# Finding a crystal with a set density among crystals that contain germanium

I searched 11 crystals that contain germanium for one with a density of 5.65 g/cm³, allowing 0.20 g/cm³ either way. The density of each candidate came from a separate PBE calculation in the unnamed code.

The mean atomic mass of every candidate was known beforehand. Here it is:

\begin{tabular}{lrr}
\hline
candidate & structure & mean atomic mass (u) \\
\hline
Si3Ge4Pb2C & Cm & 80.1 \\
HfTiGe2O8 & Cm & 41.6 \\
Co5Ni3Si2Ge2 & Pmm2 & 56.0 \\
Na4SiGeS6 & Cm & 32.1 \\
Zn4Si3GeN8 & P1 & 33.2 \\
Ni2Pt2Si3Ge & Pm & 83.1 \\
V2CoNiGe2 & P-4m2 & 60.8 \\
Si6GeSnC6 & R3m & 30.9 \\
Zr2HfGeS8 & Pmm2 & 57.5 \\
Si3Ge5 & P3m1 & 55.9 \\
In2GeTe2S2 & Imm2 & 88.8 \\
\hline
\end{tabular}

Among crystals that contain germanium, a higher mean atomic mass has mostly gone with a higher density in earlier results. I used that to guide the choice. Starting with Ni2Pt2Si3Ge, the calculated density is 9.66 g/cm³. The result is above the target. I therefore moved to a crystal with a lower mean atomic mass, namely HfTiGe2O8 (41.6 u), which gives 5.77 g/cm³. This crystal is the answer, since its result is within the tolerance of the target.